Calculations with PBEsol in VASP 6.6.1 are used to determine the biaxial strain in the (0001) plane at which the in-plane stress of TaW3Mo2N6 (P3m1) equals -6.43 GPa, within 1.00 GPa. Runs can be performed at -1.6, -0.8, +0.8 and +1.6 %, and at no other setting.

A first calculation at -1.6 % gives -12.04 GPa.

It is known that more stretching needs more tensile stress. As the value was too low, the search moved to -0.8 %, and the result was -5.79 GPa.

This meets the target within the tolerance. In total, two runs were needed.